## Dependence of the density of WO2 (rutile) on biaxial strain in the (110) plane

For WO2 (rutile), the biaxial strain in the (110) plane that gives a density of 11.541 g/cm³ within 0.030 g/cm³ is determined with PBEsol, using the unnamed code. Calculations can be carried out at -3, -2, -1 and 0 % and at no other settings.

The search is started at -2 %, where 11.327 g/cm³ is obtained.

The value obtained so far is too low. Since stretching a crystal usually lowers its density, -3 % was run next, and 11.534 g/cm³ was obtained. This is within the tolerance, and the search ends after two runs.